### Searching crystals of space group P4/mmm for a chosen Young's modulus

The target is a Young's modulus of 266.2 GPa, within 7.0 GPa, and the candidates are 14 crystals of space group P4/mmm. Calculations with MACE-MPA-0 in MACE 0.3.16 are run for one of them at a time. Before choosing, we list the volume per atom of each candidate, which earlier calculations have already provided.

| candidate | volume per atom (Å³) |
|---|---|
| AlGaIr2 | 13.9 |
| ZrVN2 | 10.8 |
| HfTaSiC | 14.8 |
| Ni3IrSi8 | 14.0 |
| MnNi6Pt | 11.8 |
| BaSrH4 | 18.8 |
| HfTaC2 | 11.8 |
| Co3Ni | 10.9 |
| Ba2TaOsO6 | 13.9 |
| CuPt | 13.8 |
| Ba2GaSbO6 | 13.9 |
| Mg5ZnSe6 | 20.6 |
| Pt2B | 13.1 |
| La2MnAlO6 | 11.7 |

In earlier results for crystals of space group P4/mmm, the volume per atom and the Young's modulus mostly move in opposite directions: a larger volume per atom tends to come with a lower Young's modulus. This informs which candidate we take.

For CuPt, the first candidate, the Young's modulus is 167.5 GPa.

The result falls short of the target. Next comes La2MnAlO6, with a smaller volume per atom of 11.7 Å³, and it gives 228.9 GPa.

We are below the target, so we move to a smaller volume per atom and take ZrVN2 (10.8 Å³). The result is 263.7 GPa.

With this crystal the target of 266.2 GPa is met, and the search ends after three runs.